### Finding the biaxial strain in the (110) plane that gives LiCl (rock salt) the wanted in-plane stress

So here's the problem: for LiCl (rock salt), what biaxial strain in the (110) plane gives an in-plane stress of -0.741 GPa, to within 0.200 GPa? We'll work it out with PBEsol calculations in Quantum ESPRESSO. We can only run the calculation at a fixed set of settings, namely -2, -1, +1 and +2 %.

So first we try -2 %. That gives -1.626 GPa. The current value is too low. It is known that more stretching needs more tensile stress. Following that, the next setting is -1 %, with a result of -0.780 GPa. Since this is within the tolerance of the target value, there is no need for another run.